# Finding the pressure at which GaBN2 (R3m) reaches a target lattice parameter a

For GaBN2 (R3m), a lattice parameter a of 2.837 Å is wanted, within 0.004 Å. The pressure that gives it is found from PBEsol calculations in VASP. Only the settings 0, 5, 10 and 20 GPa are available for runs.

At 0 GPa, a first value of 2.881 Å is obtained. 5 GPa is chosen next. The reason is that the current value is too high and pressure usually shortens the lattice parameters. The run at 5 GPa gives 2.860 Å. From a linear estimate, the target is expected near 10.5 GPa. So 10 GPa is used, as the closest setting. The result is 2.839 Å. The tolerance is met, so no further runs are needed.